**Matching a desired band gap within a set of crystals of four elements**

We wish to identify which of 10 crystals of four elements comes within 0.08 eV of a band gap of 0.77 eV. Each candidate is calculated separately in VASP with r2SCAN+rVV10. All structures had been relaxed beforehand, using r2SCAN.

Before we begin, we collect the known values of mean atomic mass for all candidates in a table.

| candidate | mean atomic mass (u) |
|---|---|
| Ge3Sb2Te3S3 (Cm) | 85 |
| ScNbRu2Si2 (Pmn2_1) | 66 |
| Sr2HfTiO6 (P4/mmm) | 50 |
| PdPt5SiGe2 (Amm2) | 139 |
| GaInCdS4 (P222) | 61 |
| VPdTe2S2 (P2/m) | 79 |
| BaSr2Ge3O9 (P4/mmm) | 45 |
| Zr2SiGeTe8 (Pmmm) | 109 |
| TaNb5CN5 (P3m1) | 61 |
| YSc6InN8 (C2/m) | 37 |

Earlier results for crystals of four elements show that those with a higher mean atomic mass mostly have a smaller band gap. We use this trend to guide our choice.

Our starting candidate is ScNbRu2Si2, whose band gap is found to be 0.00 eV.

Because this is too low, the next run is for YSc6InN8, a crystal with a lower mean atomic mass (37 u). It yields 0.78 eV.

Its value matches the target of 0.77 eV within the tolerance, so this crystal is the one we sought.